Screening crystals of four elements for a chosen shear modulus

The target is a shear modulus of 124.5 GPa, within 4.0 GPa. The candidates are 11 crystals of four elements. Each is calculated in turn with PET-OMat-S in UPET 0.3.1.

The table gives the mean nearest-neighbour distance for each candidate. These values come from earlier calculations.

\begin{tabular}{lrr}
\hline
candidate & structure & mean nearest-neighbour distance (Å) \\
\hline
GaB3P2N2 & P3m1 & 1.8078 \\
ZnSiSbAs & I2\_12\_12\_1 & 2.4941 \\
Al2Ga2PN3 & Cm & 1.9957 \\
Sc6GaInN8 & Immm & 2.2327 \\
Mg4ZnCd3Te8 & R3m & 2.7861 \\
Zn3CdSe2S2 & Pm & 2.4131 \\
CdSnPbCl6 & P312 & 2.7420 \\
Cr4CdCoO8 & F-43m & 2.0325 \\
CoNiCuPt & Pmmm & 2.5928 \\
CsY2AsC & P4mm & 2.7336 \\
Al2Ga6AsP7 & P3m1 & 2.3929 \\
\hline
\end{tabular}

For crystals of four elements, mean nearest-neighbour distances and shear moduli mostly move in opposite directions in earlier results. So a larger mean nearest-neighbour distance points to a lower shear modulus. The choice follows this rule.

First candidate: ZnSiSbAs, with a shear modulus of 34.7 GPa.

The result lies below the target. So we move to a smaller mean nearest-neighbour distance. Al2Ga2PN3, with 1.9957 Å, gives 75.5 GPa.

Too low. The next candidate needs a smaller mean nearest-neighbour distance. We take GaB3P2N2, at 1.8078 Å. The result is 120.7 GPa.

That is the crystal we wanted. The search took three runs.